Which of 15 crystals that contain phosphorus has a density of 6.76 g/cm³, within 0.30 g/cm³? I calculated the density with PBE in VASP, one candidate at a time. Here is the mean atomic mass of each candidate, known in advance:

| candidate | structure | mean atomic mass (u) |
|---|---|---|
| Nb4BPS2 | P-3m1 | 59.7 |
| Al3Ga3Sb3As2P | P31c | 69.7 |
| LiZnP | half-Heusler | 34.4 |
| TaWMoP3 | Cm | 92.3 |
| ScAlGaBP4 | P1 | 34.5 |
| Al7InAs3P5 | Cm | 42.7 |
| Mg2SnPCl3 | P4/mmm | 43.5 |
| TaNb3P4 | Pm | 72.9 |
| Li2Zn2AsP | P-4m2 | 41.8 |
| Cr2W2PN3 | P3m1 | 68.1 |
| Co2PCl | P-4m2 | 46.1 |
| AlB4P5 | R3m | 22.5 |
| CoCuSbP | P3m1 | 68.8 |
| Al8P3N5 | P3m1 | 23.7 |
| Ga3BP4 | P-43m | 43.0 |

Earlier results offer a useful hint for crystals that contain phosphorus. Those with a higher mean atomic mass mostly also have a higher density, so I chose with that in mind.

1. I began with Al7InAs3P5 and got 3.16 g/cm³.
2. That is too low, so next comes a crystal with a higher mean atomic mass: Al3Ga3Sb3As2P, with 69.7 u. It gives 4.43 g/cm³.
3. The value is too low, so the next candidate has a higher mean atomic mass: TaWMoP3, at 92.3 u, giving 10.19 g/cm³.
4. The linear estimate from the last two results is a mean atomic mass of about 78.8 u. TaNb3P4, with 72.9 u, is nearest among those left and gives 7.04 g/cm³.

That value is what I was looking for, so the search ends with this crystal.